# Locating a target in-plane stress for La2Cu2SnPb (P-6m2) by scanning the biaxial strain in the (0001) plane

We determine the biaxial strain in the (0001) plane at which the in-plane stress of La2Cu2SnPb (P-6m2) reaches 1.27 GPa within 0.20 GPa, using r2SCAN calculations in VASP 6.6.1. Within this study, simulations are restricted to -1.6, -0.8, +0.8 and +1.6 %.

A first calculation at +1.6 % returns 2.28 GPa. The value so far is too high. Since more stretching needs more tensile stress, the next run uses +0.8 % and gives 1.18 GPa. This lies within the tolerance of the target, so the search ends after two runs. An interpolation between the runs places the exact value of 1.27 GPa near +0.865 %.